We're looking among 13 crystals that contain gallium for one with a band gap of 2.02 eV, give or take 0.10 eV. Each candidate is calculated with SCAN in VASP, one after the other. One thing to keep in mind: the structures were relaxed beforehand with a different method, PBE.

The mean atomic mass of every candidate is known in advance, so here it is.

| candidate | mean atomic mass (u) |
|---|---|
| Ga3SbAs2 (Imm2) | 80.13 |
| GaInSbAs (R3m) | 95.31 |
| YGaIn3N5 (R3m) | 57.31 |
| Ga3InB4O12 (R32) | 27.96 |
| Ga4AsP3 (Cm) | 55.84 |
| AlGa3O6 (R3) | 33.21 |
| GaIn5SbAs4P (Pm) | 91.35 |
| Ga2CdO4 (spinel) | 45.12 |
| Ga2In2Sb3As (Cm) | 101.16 |
| AlGa3Sb2As2 (R3m) | 78.69 |
| Y3Sc2GaN6 (P4mm) | 42.53 |
| V4Ga2PN (P-3m1) | 48.52 |
| Al2GaInN4 (Cm) | 36.82 |

Earlier results for crystals that contain gallium show that those with a higher mean atomic mass mostly have a smaller band gap. That gives us a way to choose the next candidate.

1. For the first run we take Ga3InB4O12 and get 2.83 eV.
2. Since that's too high, we look for a higher mean atomic mass. For Ga2CdO4 the mean atomic mass is 45.12 u, and the result is 2.00 eV.

That is within the tolerance, so this crystal is the one we were looking for, found after two runs.